I looked for a crystal among 9 crystals that contain tin with a volume per atom of 14.0 Å³, give or take 0.7 Å³. Each candidate was calculated in turn with PBE in VASP. Known mean atomic mass of the candidates:

```
candidate,mean atomic mass (u)
SnO2 (R-3m),50.2
La2SnO4 (I4mm),65.8
Zn2SnO3 (I-4m2),49.6
Nb2SnSe (P6_3/mmc),95.9
Co2Sn (P-6m2),78.9
Sn5H (F-43m),99.1
GeSnTe3 (P3m1),114.8
Sn5PbS6 (P4/mmm),82.8
AgSn2SeI3 (Cmmm),115.0
```

In earlier results for crystals that contain tin, the volume per atom is mostly larger when the mean atomic mass is higher. This trend guides the choice. For Sn5PbS6, the first one I calculated, the volume per atom is 25.4 Å³. To bring the value down I chose SnO2, with a lower mean atomic mass (50.2 u). It gives 14.5 Å³. This crystal is the match, and the search is finished after two runs.